This search asks which share of Cl replaced by Te gives BeCl2 (Ibam) a gap between filled and empty levels of 6.427 eV, to within 0.300 eV. Each step is a rev-vdW-DF2 calculation in VASP. We can compute the crystal only at 0, 5, 12.5 and 25 %.

At 25 %, the calculation returns 0.601 eV. No setting lies past the first one, and that first run gives a value that is too low. The search therefore turns to the remaining side and tries 12.5 %, which produces 0.634 eV. That step helped but fell short, and the next run goes further, to 0 %, yielding 6.343 eV. The value falls inside the tolerance around the target, which ends the search after three runs.